The pressure at which the maximum atomic spin moment of MnNi6Pt (P4/mmm) reaches 2.95 μB, within 0.02 μB, is sought. It is determined by calculations with LDA in Quantum ESPRESSO 7.5. The crystal structures were relaxed beforehand with PBE. Only the settings 0, 5, 10 and 20 GPa can be used for runs.

The initial run is carried out at 0 GPa and gives 3.06 μB.

At the outermost setting used in the first run, the value came out too high, which leaves only the settings on one side. Of these, 10 GPa is taken next and gives 2.82 μB.

A straight line through the last two runs reaches the target at about 4.6 GPa. The nearest available setting, 5 GPa, gives 2.94 μB.

With this result inside the tolerance, the search is complete after three runs.